This search runs through 15 crystals that contain nitrogen, one calculation at a time, until one has a band gap of 2.65 eV, within 0.20 eV. All calculations use HSE06 in Quantum ESPRESSO 7.5. These calculations start from structures that had already been relaxed, using PBEsol rather than the method applied here. We already know the mean atomic mass of all candidates. The table lists it.

```
candidate          mean atomic mass (u)
NaCNO (R3m)                        16.3
AlN (wurtzite)                     20.5
AgCNO (R3m)                        37.5
Li4PC2N3 (Amm2)                    12.5
ScAlB2N4 (Pm)                      18.7
BaSr5H3N3 (P31m)                   51.7
Zr2SN2 (P6_3/mmc)                  48.5
SrCN2 (R-3m)                       31.9
BN (wurtzite)                      12.4
KCNO (R3m)                         20.3
Hf2SN2 (P6_3/mmc)                  83.4
Li4SiPCN3 (Amm2)                   14.1
BaSrHN (Cm)                        60.0
SrTiN2 (P4/nmm)                    40.9
NaNO3 (R-3c)                       17.0
```

The choice of candidates is guided by what earlier results show for crystals that contain nitrogen: a higher mean atomic mass usually comes with a smaller band gap. The first candidate is SrCN2, whose band gap comes out at 4.37 eV. The result is above the target. Turning to a crystal with a higher mean atomic mass, we pick BaSr5H3N3 (51.7 u) and get 2.69 eV. The value now falls within the accepted range around the target, so this is the crystal the search was after.